This section follows a search for the uniaxial strain along z that gives TiC (rock salt) a volume per atom of 10.12 Å³, within 0.02 Å³, the volume per atom being calculated with PBE in the unnamed code. The search is confined to the settings -4.51, -0.52, 0, +3.59 and +5.53 %, since these are the only ones at which a run can be made.

At 0 %, the starting point, the result is 10.17 Å³.

It is known that stretching a crystal usually gives it more volume. With the current value too high, this fixes the side on which the search must continue, and the run with -0.52 % returned 10.12 Å³. This meets the target 10.12 Å³ within the tolerance, which concludes the search after two runs.